### The mean nearest-neighbour distance of crystals that contain gallium and the search for a target value

Which of 14 crystals that contain gallium has a mean nearest-neighbour distance of 2.1331 Å, within 0.0300 Å? We calculated the mean nearest-neighbour distance with LAK in VASP 6.6.1, one candidate at a time.

The table gives the mean atomic mass, known beforehand for all candidates.

| candidate | mean atomic mass (u) |
|---|---|
| Al3Ga2Sb3As2 (R3m) | 73.6 |
| AlGaIn2N4 (P3m1) | 47.8 |
| AlGa2InSb4 (Pmm2) | 96.0 |
| Ga2PN (P4/mmm) | 46.1 |
| La2ScGaO6 (Fm-3m) | 48.8 |
| ScGaN2 (P3m1) | 35.7 |
| Ga3Ir4Si (Im-3m) | 125.8 |
| YAl2Ga2InN6 (C2) | 40.1 |
| AlGaPN (P3m1) | 35.4 |
| GaP (wurtzite) | 50.3 |
| GaN (NiAs type) | 41.9 |
| Ga3SbAsP (P3m1) | 72.8 |
| GaCuS2 (P3m1) | 49.3 |
| VGa (P4/mmm) | 60.3 |

Among crystals that contain gallium, a higher mean atomic mass mostly goes with a larger mean nearest-neighbour distance, according to earlier results. This trend guided the search.

1. Al3Ga2Sb3As2 was calculated first. It gives 2.5834 Å.
2. The value is too high. The next candidate, AlGaPN, has a lower mean atomic mass of 35.4 u and gives 2.0836 Å.
3. A straight line through the last two results puts the target at a mean atomic mass of about 39.2 u. Of the remaining candidates, YAl2Ga2InN6 comes nearest (40.1 u). It gives 1.9934 Å.
4. For YAl2Ga2InN6, the value went the wrong way. The mean atomic mass alone does not decide the result. To raise the result, we chose GaP, whose mean atomic mass is higher (50.3 u). This gives 2.3895 Å.
5. A straight line through the last two results points to a mean atomic mass near 43.7 u. The nearest candidate left is GaN (41.9 u), and it gives 2.1403 Å.

The result is within the tolerance, so the search ends with this crystal after five runs.